### Screening crystals that contain tungsten by minimum direct gap

The task is to find, among 8 crystals that contain tungsten, a crystal with a minimum direct gap of 1.86 eV, to within 0.03 eV. Each candidate is calculated separately with HSE06 in VASP. A different method, PBE+D3(BJ), was used to relax the structures first. Each candidate comes with a known mean atomic mass, as listed here.

```
candidate        mean atomic mass (u)
WMoSeS3 (Pm)                    75.82
WSeS (P-3m1)                    98.29
WMoS4 (Cm)                      68.01
WMoSe2S2 (P3m1)                 83.64
W2Te3Se (P3m1)                 138.24
W2Mo2Se5S3 (Pm)                 87.55
W3MoSe8 (Pmm2)                 106.60
W3MoSe8 (P-6m2)                106.60
```

A trend from earlier results guides the choice. Among crystals that contain tungsten, those whose mean atomic mass is higher mostly have a minimum direct gap that is smaller.

The first candidate is W3MoSe8 (Pmm2), which gives 1.56 eV. The value is below the target. We therefore choose WMoSe2S2, which has a lower mean atomic mass of 83.64 u, and obtain 1.97 eV. A straight line through the last two results puts the target at a mean atomic mass of about 89.80 u. Of the crystals left, W2Mo2Se5S3 comes nearest, with 87.55 u. It gives 1.64 eV. In all, three runs were made, and none produced the crystal we were after. The rule that steered the search, read together with these results, places the wanted mean atomic mass between 83.64 u and 87.55 u. No untried candidate has a value there. The closest was WMoSe2S2, at 1.97 eV.